Matching a wanted density within crystals of space group R-3 that contain oxygen

The task is to pick out, from 11 crystals of space group R-3 that contain oxygen, one with a density of 5.73 g/cm³ within 0.04 g/cm³. The candidates are calculated singly with PBE in GPAW 26.7.0.

The table gives the known mean atomic mass of each candidate.

| candidate | mean atomic mass (u) |
|---|---|
| GePbB2O6 | 39.74 |
| CdTiO3 | 41.65 |
| MgZrO3 | 32.71 |
| SnPbB2O6 | 44.35 |
| TiFeO3 | 30.34 |
| SiPbB2O6 | 35.29 |
| NbCuO3 | 40.89 |
| Sc2SnPbO6 | 51.18 |
| FeNiO3 | 32.51 |
| FeCoO3 | 32.55 |
| MnFeO3 | 31.76 |

Earlier results for crystals of space group R-3 that contain oxygen show that those with a higher mean atomic mass mostly have a higher density. We use this to guide the choice.

1. The first candidate is MgZrO3, and it gives 4.59 g/cm³.
2. Since we fell short, the next candidate is Sc2SnPbO6, whose mean atomic mass is higher at 51.18 u. It comes out at 5.87 g/cm³.
3. Too high. Going to a lower mean atomic mass, we tried SnPbB2O6 (44.35 u) and got 5.89 g/cm³.
4. For SnPbB2O6 the result moved away from the target, which shows that the mean atomic mass alone does not settle it. The search continues. To bring the value down to the target, we chose a crystal with a lower mean atomic mass, namely NbCuO3 at 40.89 u. The result is 5.76 g/cm³.

That matches the target of 5.73 g/cm³, so this crystal is our answer and the search is done.